### On locating a prescribed work function among films that contain silicon

The aim is to identify, among 10 films that contain silicon, one with a work function of 4.874 eV within 0.040 eV. The candidates are calculated one after the other with PBE in GPAW. From earlier calculations, the mean nearest-neighbour distance is known for each of the candidates. The table below gives these values.

```
candidate	crystal structure	film	mean nearest-neighbour distance (Å)
ZrMoSi(110)	Fmmm	6.6 Å	2.61
RuSi(001)	P2_13	7.1 Å	2.43
Zr3Si2(100)	–	11 Å, Si at the surface	2.64
W3MoSi8(010)	Cmmm	7.9 Å	2.55
CaAlSi(11-20)	–	10 Å, Ca at the surface	2.70
W2Si3Ge(010)	Amm2	9.2 Å	2.54
PdPtSi4(11-20)	R-3m	6.5 Å	2.50
ZrTiSi2(100)	Pmn2_1	3.7 Å	2.53
VWSi4(110)	C2/m	5.9 Å	2.51
WSiGe(100)	I4mm	4.9 Å	2.53
```

For films that contain silicon, a larger mean nearest-neighbour distance has mostly been found to go with a smaller work function in earlier results, and the choice of the next candidate is guided accordingly.

For the first candidate, WSiGe(100), the calculation gives 4.780 eV. Since the value falls short of the target, a candidate with a smaller mean nearest-neighbour distance is chosen, namely VWSi4(110) (2.51 Å). The calculation yields 4.879 eV. This crystal meets the target of 4.874 eV within the tolerance and is thus the one that was sought. The search required two runs.